Which of 11 point defects in crystals that contain tin has a change in volume per atom of −2.828 %, within 0.200 %? The change in volume per atom is calculated for one candidate at a time with PBE+D3(BJ) in VASP 6.6.1. Previous calculations have determined the distance to the site's neighbours of each candidate. These values are collected in the table below.

```
candidate    crystal structure                      defect  mean distance to neighbours (Å)
TiSnSe4                   P2/m  Bi-doped, cell of 24 atoms                            2.861
ZrSn2Se2S4                P3m1  Hf-doped, cell of 36 atoms                            2.607
SnO                     P4/nmm  Cl-doped, cell of 32 atoms                            2.633
Ti2Sn2Te3S5                 Pm                      10% Cl                            2.724
HfSnTeSe3                 P3m1                    8.33% Cl                            2.808
PtSnS4                    P2/m  In-doped, cell of 24 atoms                            2.607
PtSnSe4                  P-3m1   N-doped, cell of 24 atoms                            2.166
GeSn4Se5S5                P3m1                      20% Cl                            2.836
Sn3SeS5                   P3m1  Te-doped, cell of 36 atoms                            2.865
Sn3Se4S2                  P3m1                      25% Bi                            3.031
Sn2TeS3                   P3m1  As-doped, cell of 24 atoms                            2.700
```

In earlier results for point defects in crystals that contain tin, the change in volume per atom mostly rises with the distance to the site's neighbours, so that a larger distance to the site's neighbours goes with a larger change in volume per atom. The candidates are chosen accordingly.

1. For the first candidate, Cl-doped SnO, the calculation gives 1.541 %.
2. To bring the value down, the next candidate should have a smaller distance to the site's neighbours. The choice is N-doped PtSnSe4, at 2.166 Å, which gives −2.704 %.

This crystal is the one that was looked for, so the search ends here.